Target: an electron affinity of 5.41 eV for CoIrCl6 (single layer), within 0.01 eV. To get there, the biaxial strain in its plane is changed and each run is calculated in VASP 6.6.1 with TPSS. Geometries come from an earlier relaxation with PBE. Calculations are limited to 0, +0.75, +1.5 and +2.25 %.

Beginning with +2.25 %, the value comes out at 5.45 eV.

Too high on the first run, which already used an extreme setting. The remaining choices all lie on one side. Trying +1.5 %: 5.41 eV.

Close enough to 5.41 eV. Stopped after two runs.